The task here is to find the pressure at which the lattice parameter a of CoPdPtSi3 (P4mm) comes to 2.81 Å, within 0.01 Å. We answer it by calculation with PBEsol in VASP. For this question the available settings are 0, 5, 10, 15 and 20 GPa, and the answer must be drawn from among them.

A first calculation at 0 GPa yields 2.90 Å. The value so far is too high. Since pressure usually shortens the lattice parameters, the next setting lies on the side that corrects this, and it is 5 GPa. It gives 2.88 Å.

The last two runs, joined by a straight line, point to roughly 22.5 GPa. At 20 GPa, the nearest available setting, the result is 2.81 Å. That is within the tolerance, and the search stops here.